**Finding a wanted longitudinal speed of sound among crystals that contain platinum**

Which of 9 crystals that contain platinum has a longitudinal speed of sound of 4.409 km/s, within 0.040 km/s? You calculate the longitudinal speed of sound for one candidate at a time with PET-OMat-S in UPET. Earlier calculations give the volume per atom for every candidate. We collect these values in the following table.

```
candidate	volume per atom (Å³)
Fe2PdPt (P4mm)	13.863
Mn2Co5Pt (P4/mmm)	11.404
Co2PtO4 (Imma)	11.493
Ca2ZrPtO6 (C2/m)	12.394
CoCuPt2 (P-6m2)	13.781
CoNiPd2Pt2 (P2_1/m)	14.040
Fe2CoPt (Immm)	12.753
FePtSi2 (P2_1)	12.652
FeCo6Pt (P4/mmm)	11.614
```

The choice follows a trend from earlier results for crystals that contain platinum. Where the volume per atom is larger, the longitudinal speed of sound is mostly lower.

1. Ca2ZrPtO6 comes first, with a longitudinal speed of sound of 5.970 km/s.
2. Too high, so you choose CoNiPd2Pt2, whose volume per atom is larger at 14.040 Å³. The calculation gives 4.429 km/s.

That matches the target of 4.409 km/s, and the search ends after two runs.